Searching crystals that contain magnesium for a target elastic constant C13

Among 10 crystals that contain magnesium, we look for one with an elastic constant C13 of 32.44 GPa, to within 0.90 GPa. Candidates are calculated one after another with HSE06 in VASP. Table: mean nearest-neighbour distance for each candidate, taken from earlier calculations.

```json
[
  {"candidate": "CaMg2AsP", "structure": "P3m1", "mean nearest-neighbour distance (Å)": 2.689},
  {"candidate": "Mg2InAgSe4", "structure": "I-42m", "mean nearest-neighbour distance (Å)": 2.592},
  {"candidate": "MgCdS2", "structure": "P-4m2", "mean nearest-neighbour distance (Å)": 2.477},
  {"candidate": "MgPbP2", "structure": "I-42d", "mean nearest-neighbour distance (Å)": 2.559},
  {"candidate": "MgSiP2", "structure": "I-42d", "mean nearest-neighbour distance (Å)": 2.320},
  {"candidate": "Mg2AlAgSe4", "structure": "I-42m", "mean nearest-neighbour distance (Å)": 2.474},
  {"candidate": "MgSiAs2", "structure": "I-42d", "mean nearest-neighbour distance (Å)": 2.421},
  {"candidate": "MgCdSe2", "structure": "P-4m2", "mean nearest-neighbour distance (Å)": 2.598},
  {"candidate": "MgS", "structure": "wurtzite", "mean nearest-neighbour distance (Å)": 2.448},
  {"candidate": "MgCdTe2", "structure": "P-4m2", "mean nearest-neighbour distance (Å)": 2.807}
]
```

Among crystals that contain magnesium, a larger mean nearest-neighbour distance mostly goes with a lower elastic constant C13, as earlier results show. The search uses this to pick candidates.

Starting with MgSiAs2, the elastic constant C13 comes out as 54.86 GPa. This is too high, so the next candidate has a larger mean nearest-neighbour distance: MgCdTe2, at 2.807 Å. It gives 32.59 GPa. Its value matches the target of 32.44 GPa within the tolerance, so this is the crystal we were looking for.